## Search for the biaxial strain in the (0001) plane that gives GaAlAs2 (R3m) the wanted band gap

For GaAlAs2 (R3m), the biaxial strain in the (0001) plane was sought at which the calculated band gap equals 0.7 eV within 0.1 eV. All runs used SCAN in GPAW. Runs are restricted to 0, +1.2, +2.4 and +3.6 %.

The first run, at 0 %, gives 1.2 eV.

The first run was made at one end of the available range, and its result was too high. Only settings on one side of it therefore remain, and the next run uses +2.4 %, which gives 0.7 eV.

With this value inside the tolerance, the search is complete.